## Strain along [11-20] under uniaxial stress as a control on the band gap of LuYO3 (R3c)

The task: find the strain along [11-20] under uniaxial stress at which LuYO3 (R3c) has a band gap of 6.802 eV, within 0.006 eV. We calculate with PBE0 in the unnamed plane-wave code. PBEsol supplies the relaxed structures on which these calculations rest. Here the calculation accepts only a few settings, namely -1.5, -0.75, 0, +0.75 and +1.5 %.

The first run, at 0 %, gives 6.764 eV. The result is below the target. To find the direction, we run at -0.75 % as well, and obtain 6.788 eV. We fit a straight line to the last two runs and read off about -1.19 %. The run at -1.5 %, nearest to that, gives 6.804 eV. The result matches 6.802 eV within the tolerance, which ends the search.